Among 11 films that contain germanium, we search for one with a work function of 4.321 eV, within 0.050 eV. Candidates are calculated one at a time with r2SCAN in the unnamed plane-wave code.

Each candidate's mean nearest-neighbour distance, as obtained in earlier calculations, is given in the table.

```
candidate           crystal structure                    film  mean nearest-neighbour distance (Å)
NiPtSiGe(010)                  P2_1/m                   5.3 Å                                2.301
Pt2SiGe(100)                     Pmma                   5.0 Å                                2.437
WGe2(101)                      I4/mmm                  15.3 Å                                2.650
HfPtGe2(010)                   Pmn2_1                  11.5 Å                                2.607
BaIrGe(100)                    P4/nmm                  10.5 Å                                2.674
Ti3CoPd2Ge3(010)                 Amm2                   5.7 Å                                2.515
GdYGe2(010)                      Amm2                   4.3 Å                                2.732
NiGe(001)                           –  9 Å, Ge at the surface                                2.335
TiVSi2Ge2(110)                   F222                   8.2 Å                                2.491
Hf2Ti2Si6GeSn(100)                  –  9 Å, Sn at the surface                                2.562
PdPtGe2(100)                   Pmn2_1                   5.5 Å                                2.463
```

For films that contain germanium, earlier results show that a larger mean nearest-neighbour distance mostly goes with a smaller work function, and the choice of candidates follows this.

1. The work function of Ti3CoPd2Ge3(010), the first candidate, comes out as 3.877 eV.
2. The value is below the target. A candidate with a smaller mean nearest-neighbour distance, Pt2SiGe(100) at 2.437 Å, gives 4.805 eV.
3. A straight line through the last two points meets the target at a mean nearest-neighbour distance of about 2.478 Å, so TiVSi2Ge2(110) (2.491 Å) is next. It gives 4.124 eV.
4. A straight line through the last two results puts the target at a mean nearest-neighbour distance of about 2.475 Å. Of those left, PdPtGe2(100) comes nearest (2.463 Å) and gives 4.635 eV.

Search outcome: none found. The rule guiding the search, together with the values obtained so far, points to a mean nearest-neighbour distance from 2.463 Å to 2.491 Å. None of the remaining candidates lies in this interval. The nearest value, 4.124 eV, was obtained for TiVSi2Ge2(110).